Among 8 crystals that contain tin, we seek one with a Young's modulus of 69.08 GPa (within 5.00 GPa). Candidates are calculated singly, with PBEsol in the unnamed plane-wave code, until one meets this. Previous calculations provide the mean nearest-neighbour distance of each candidate, and the table below gathers them together.

| candidate | structure | mean nearest-neighbour distance (Å) |
|---|---|---|
| CoAuSn4 | P4/mmm | 2.719 |
| MgTiZnSnO6 | R3 | 1.953 |
| Sn3TeSe2 | C2/c | 2.978 |
| ScAuSn | half-Heusler | 2.780 |
| CdSnO3 | R3c | 2.084 |
| GeSn2TeSe3 | Cm | 2.785 |
| AuSn3 | Cu3Au type | 3.223 |
| SnPbTe2 | Pmm2 | 3.151 |

Within crystals that contain tin, earlier calculations suggest that a larger mean nearest-neighbour distance usually comes with a lower Young's modulus. That tendency guides which candidate is tried next.

1. Starting with GeSn2TeSe3, we obtain a Young's modulus of 42.36 GPa.
2. As the result lies below the target, the next choice is CoAuSn4, with a smaller mean nearest-neighbour distance of 2.719 Å. It gives 68.00 GPa.

This crystal is therefore the one we were looking for, and no further candidates need checking.